Targeting a given ionisation energy within films that contain nitrogen

Among 15 films that contain nitrogen, a crystal with an ionisation energy of 5.23 eV, within 0.10 eV, was sought. The ionisation energy was calculated for one candidate at a time with vdW-DF-cx in SIESTA 5.4.2. Prior to these calculations, the crystal structures were relaxed with PBEsol. Earlier calculations give the following values of the band gap for the candidates.

| candidate | crystal structure | film | band gap (eV) |
|---|---|---|---|
| GaBSbN(11-20) | P3m1 | 3.4 Å | 1.514 |
| Si3N4(0001) | P6_3/m | 4.4 Å | 1.214 |
| Ga2PN(11-20) | R3m | 7.0 Å | 1.075 |
| Y2Sc3N5(110) | I4/mmm | 4.7 Å | 0.398 |
| Ga3AsPN(010) | Cm | 5.5 Å | 0.647 |
| ScInN2(010) | C2/m | 6.5 Å | 0.343 |
| La2Si3N4O3(100) | P-42_1m | 7.8 Å | 1.736 |
| NbNO(010) | P2_1/c | 5.0 Å | 1.015 |
| ZnGeN2(010) | Pna2_1 | 6.4 Å | 1.718 |
| Mg2Be4P3N(010) | Cm | 3.5 Å | 2.467 |
| B2PN(11-20) | R3m | 8.7 Å | 0.200 |
| Sc2AlN3(010) | C2/c | 13.9 Å | 0.410 |
| Ge2N2O(110) | Cmc2_1 | 19.7 Å | 2.057 |
| GaN(10-10) | wurtzite | 8.3 Å | 1.691 |
| InN(11-20) | wurtzite | 3.5 Å | 1.285 |

The choice of candidates relied on earlier results for films that contain nitrogen, in which the ionisation energy is mostly higher where the band gap is larger. The first candidate is ZnGeN2(010), with an ionisation energy of 5.89 eV. The value lies above the target. InN(11-20), whose band gap is smaller at 1.285 eV, was calculated next and gives 5.43 eV. The linear estimate from the last two results is a band gap of about 1.097 eV. The closest remaining candidate is Ga2PN(11-20), with 1.075 eV, and it yields 5.20 eV. The result matches the target of 5.23 eV within the tolerance, so this is the crystal sought.